## Adjusting pressure to reach a target band gap for Li2S (antifluorite)

Using PBEsol in Quantum ESPRESSO, I search for the pressure that gives Li2S (antifluorite) a band gap of 3.190 eV, with a tolerance of 0.005 eV. Runs are possible at 0, 1.5, 3 and 6 GPa, and at no settings outside this list.

At 0 GPa, the first calculation yields 3.207 eV. Because the first run, at the end of the range, gave a value that was too high, I could only move in one direction. I chose 1.5 GPa and obtained 3.180 eV. Between the neighbouring settings 0 GPa and 1.5 GPa the result passes 3.190 eV, but it lands within the tolerance at neither. The nearest result is 3.180 eV, at 1.5 GPa. A straight-line estimate places the target at about 0.9 GPa.